**Screening crystals that contain lead for a target minimum direct gap**

Which of these 14 crystals that contain lead comes to a minimum direct gap of 2.34 eV within 0.09 eV? Candidates are taken one at a time, with PBEsol calculations in ABINIT 10.8.3.

The table below gives the mean nearest-neighbour distance of every candidate, taken from earlier calculations.

| candidate | structure | mean nearest-neighbour distance (Å) |
|---|---|---|
| CsPbF3 | cubic perovskite | 2.61 |
| TiSnPb2O6 | I4mm | 2.08 |
| SiPbS4 | I-4 | 2.19 |
| MgPbSe2 | P3m1 | 2.66 |
| PbZrO3 | cubic perovskite | 2.24 |
| SnPbO3 | R-3 | 2.11 |
| PbSe | rock salt | 3.05 |
| HfPbO3 | P4mm | 2.13 |
| ZrTiPb2O6 | R3m | 2.06 |
| CsPbIBr2 | P4/mmm | 3.23 |
| LiRePb2O6 | Fm-3m | 2.08 |
| PbSO3 | P2_1/m | 1.75 |
| Sr2TiPbO6 | I4/m | 2.09 |
| ScTaPb2O6 | Pmm2 | 2.05 |

Earlier results for crystals that contain lead show that those with a larger mean nearest-neighbour distance mostly have a smaller minimum direct gap, which guides the choice here. The calculation for ZrTiPb2O6, the first candidate, gives 2.74 eV. That is too high, so a crystal with a larger mean nearest-neighbour distance is next: PbZrO3, whose mean nearest-neighbour distance is 2.24 Å. It gives 2.37 eV. This crystal meets the target of 2.34 eV, so no further candidates need checking.